## Finding the strain along [11-20] under uniaxial stress at which ZnCd3Se4 (P3m1) attains a chosen density

At what strain along [11-20] under uniaxial stress does ZnCd3Se4 (P3m1) reach a density of 5.551 g/cm³, within 0.006 g/cm³? I addressed this with a series of Stillinger-Weber calculations in LAMMPS 22 Jul 2025. Calculations can be carried out only at the following settings: 0, +1.5, +3 and +4.5 %.

My first run used 0 % and gave a value of 5.666 g/cm³.

The value obtained so far was too high. Since stretching a crystal usually lowers its density, I chose +3 % as the next setting, which gave 5.589 g/cm³.

The last two runs, joined by a straight line, point to about +4.5 %. At +4.5 %, the closest available setting, I obtained 5.552 g/cm³.

This is close enough to 5.551 g/cm³ to fall within the tolerance, so no further runs were needed.